**Finding the pressure at which TaC (rock salt) attains a chosen mean nearest-neighbour distance**

At what pressure does TaC (rock salt) reach a mean nearest-neighbour distance of 2.1902 Å, within 0.0010 Å? I addressed this with a series of PBEsol calculations in the unnamed plane-wave code. Calculations can be carried out only at the following settings: 0, 5, 10 and 15 GPa.

I started the search at 0 GPa, which gave 2.2200 Å. Given that pressure usually brings the atoms closer together, and that the value so far was too high, the appropriate next setting was 5 GPa. At this setting I found 2.2096 Å. A linear estimate from the last two runs places the target near 14.3 GPa. I therefore ran at 15 GPa, the closest setting available, and obtained 2.1905 Å. With this value inside the tolerance, I stopped the search after three runs in total.